To find which of 13 films with (001) faces reaches an electron affinity of 1.711 eV within 0.100 eV, we ran PBEsol calculations in GPAW 26.7.0, one candidate at a time.

Earlier calculations had given the mean nearest-neighbour distance for every candidate, as shown in the following table.

```
candidate	crystal structure	film	mean nearest-neighbour distance (Å)
YN(001)	rock salt	7.3 Å	2.347
LiI(001)	rock salt	8.9 Å	2.887
Na3AlP2(001)	Ibam	6.7 Å	2.579
TaCuS3(001)	Pnma	5.8 Å	2.254
BaS2(001)	Cmcm	6.0 Å	2.431
MgF2(001)	rutile	13.7 Å	1.951
InI(001)	Cmcm	11.7 Å	3.189
TaAlO4(001)	P2/c	7.3 Å	1.868
Cs2KI3(001)	–	10 Å, Cs at the surface	3.502
NiWO4(001)	P2/c	9.8 Å	1.846
SrS(001)	rock salt	9.0 Å	2.960
ZnP2(001)	P4_32_12	18.4 Å	2.226
Al4GeO8(001)	C2/m	22.7 Å	1.801
```

The choice followed earlier results for films with (001) faces, in which a larger mean nearest-neighbour distance was mostly accompanied by a smaller electron affinity.

We started with BaS2(001), which gave 2.741 eV. Too high. The next candidate, LiI(001), had a larger mean nearest-neighbour distance of 2.887 Å and came out at 1.765 eV. The result was within the tolerance, and the search ended with this crystal.